In this protocol the effective electron mass of 11 crystals that contain germanium is calculated one crystal after the other with PBE in the unnamed code until one of them reaches 0.354 mₑ within 0.020 mₑ.

The following table lists the minimum direct gap of each candidate, as known from earlier calculations.

```
candidate           minimum direct gap (eV)
HfGe5N8 (Pm)                          1.545
SiGe2SnO8 (Pmmm)                      1.267
ZrHfGe2O8 (C222)                      2.808
PbGeO3 (R32)                          1.014
Cs2RbGe3I9 (P-3m1)                    0.621
Ge3Sn3N8 (R3)                         0.492
Ge3Sn3N8 (R-3m)                       0.251
Hg4GeSnSe8 (C2)                       0.323
GeSnO4 (Cmmm)                         0.669
GeO2 (I4/mmm)                         2.640
GePb3TeSe3 (Cm)                       0.240
```

Since earlier results for crystals that contain germanium show a larger effective electron mass mostly accompanying a larger minimum direct gap, this relation serves as a guide in the search.

We begin with HfGe5N8, and the calculation gives 0.247 mₑ. This is too low, so the next candidate should have a larger minimum direct gap. We choose GeO2, whose minimum direct gap is 2.640 eV, and obtain 0.341 mₑ. This lies within the tolerance around the target of 0.354 mₑ, so this crystal is the one sought, found after two runs.